The task is to find, among 12 crystals with the antifluorite structure, one with a maximum zone-centre phonon frequency without LO shift within 10 cm⁻¹ of 334 cm⁻¹. Each candidate requires a separate SevenNet-l3i5 calculation in SevenNet 0.13.0. Known volume per atom of the candidates (earlier calculations):

| candidate | volume per atom (Å³) |
|---|---|
| Ba2Si | 43.9 |
| V2Ni | 14.2 |
| Na2Se | 26.7 |
| Mg2Si | 21.4 |
| Al2Mo | 19.2 |
| Co2Si | 12.1 |
| Ta2Ni | 17.1 |
| Pt2Si | 15.8 |
| Li2O | 8.4 |
| Ni2Si | 12.5 |
| Li2Se | 18.6 |
| Ti2Ni | 16.5 |

Among crystals with the antifluorite structure, a larger volume per atom has in earlier results mostly gone with a lower maximum zone-centre phonon frequency without LO shift. The choice of candidates follows this rule. Calculation begins with Mg2Si, which gives 197 cm⁻¹. The result falls short of the target. The next candidate has a smaller volume per atom: Co2Si (12.1 Å³), giving 456 cm⁻¹. A linear estimate gives about 16.5 Å³ for the volume per atom required. Among the candidates not yet calculated, Ti2Ni is closest at 16.5 Å³. Its result is 207 cm⁻¹. From a straight line through the two latest results, the volume per atom sought is about 14.3 Å³, so V2Ni, whose volume per atom of 14.2 Å³ is nearest among those remaining, is calculated next. It gives 287 cm⁻¹. A straight line through the last two results puts the target at a volume per atom of about 12.8 Å³. Of the crystals left, Ni2Si comes nearest, with 12.5 Å³, and gives 335 cm⁻¹. This crystal is the one sought, and the search ends after five runs.